For NiSb (NiAs type), which pressure brings the change in volume per atom to −10.0 %, within 0.4 %? We calculate it with PET-OMat-S, using UPET. Any run has to use one of 5, 10, 15 and 20 GPa. Settings in between are not available.

We start at 10 GPa and get −7.2 %. That is too high. One run does not tell us which way to go, so we try 15 GPa next and get −9.8 %. That is within the tolerance, so the search stops here.